**Adjustment of pressure toward a set mean nearest-neighbour distance for SiGeO4 (Cmmm)**

The mean nearest-neighbour distance of SiGeO4 (Cmmm) was to be brought to 1.825 Å, within 0.001 Å, by choosing the pressure. Each run used rigid-ion Morse in LAMMPS. Runs were possible only at 0, 2, 4, 6 and 8 GPa.

Run 1 was made at 0 GPa and gave 1.835 Å. The value so far was too high. Since pressure usually brings the atoms closer together, the next run used 2 GPa, which gave 1.830 Å. A straight line through the two latest runs gave about 4.0 GPa for the target, so the next run was at 4 GPa, the closest available. It gave 1.825 Å. The result fell inside the tolerance, so no further runs were made. The search took three runs.